We seek the strain along [0001] under uniaxial stress at which Zn8TeSe7 (R3m) attains a transverse strain of −0.37 % to within 0.04 %, determining it through PBEsol calculations in VASP. Only the settings -1.5, -0.75, +0.75 and +1.5 % are accessible to the calculations, which restricts the comparison to these points.

At −0.75 %, the initial calculation yields 0.19 %. The result so far was too high, and since a crystal that is stretched in one direction usually shrinks across it, the next run used +0.75 %, which gave −0.18 %. A straight line through the last two runs reaches the target at about +1.52 %, and the nearest available setting, +1.5 %, gives −0.36 %. As this result falls within the tolerance around the target of −0.37 %, the search stopped at this point.

All of the runs mentioned in this section appear in the table below, listed in the order they were performed.

\begin{tabular}{lr}
\hline
strain (\%) & transverse strain (\%) \\
\hline
-0.75 & 0.19 \\
0.75 & -0.18 \\
1.5 & -0.36 \\
\hline
\end{tabular}